### Picking one of the crystals that contain sulfur by its band gap

Which of these 12 crystals that contain sulfur has a band gap of 1.3 eV, within 0.1 eV? To answer that, the candidates were calculated one at a time with HSE06 in the unnamed plane-wave code. What we did know from the start is the mean atomic mass of each crystal:

\begin{tabular}{lr}
\hline
candidate & mean atomic mass (u) \\
\hline
PbS (zinc blende) & 119.63 \\
Rb2S (antifluorite) & 67.67 \\
SnS (rock salt) & 75.38 \\
CaS (rock salt) & 36.07 \\
Zn2SeS (P-4m2) & 60.45 \\
PbS (WC type) & 119.63 \\
SnS (zinc blende) & 75.38 \\
BaZrS3 (Pnma) & 64.95 \\
CuInS2 (chalcopyrite) & 60.62 \\
GaS (R-3m) & 50.89 \\
GeS2 (I-42d) & 45.58 \\
Tl3AsS4 (Pnma) & 102.04 \\
\hline
\end{tabular}

The choice is guided by earlier results for crystals that contain sulfur: in those, a higher mean atomic mass mostly came with a smaller band gap.

I started with Rb2S, which gives 2.9 eV. That is too high, so the next candidate should have a higher mean atomic mass: Tl3AsS4, with a mean atomic mass of 102.04 u. It gives 2.3 eV. The value is too high. Going to a higher mean atomic mass leads to PbS (zinc blende) at 119.63 u, which gives 1.3 eV. This is close enough to the target of 1.3 eV, so the search ends here, after three runs.